The aim is to locate the biaxial strain in the (001) plane for which the density of MgVPCl (P4/mmm) comes to 3.330 g/cm³ within 0.009 g/cm³, using PBE in Quantum ESPRESSO. Only -2.25, -1.5, -0.75 and 0 % are available as settings for the runs.

Starting at −2.25 %, the calculation yields 3.449 g/cm³. The value so far is too high, and since stretching a crystal usually lowers its density, the next setting to try is −0.75 %, which gives 3.358 g/cm³. Drawing a straight line through the two most recent points puts the target near −0.29 %, so the next run is at 0 %, the closest setting available, and it yields 3.314 g/cm³. No available setting hits the target. The neighbouring settings −0.75 % and 0 % bracket 3.330 g/cm³, yet both miss it by more than the tolerance, with 0 % coming closest at 3.314 g/cm³. Interpolating linearly between them puts the target at roughly −0.27 %.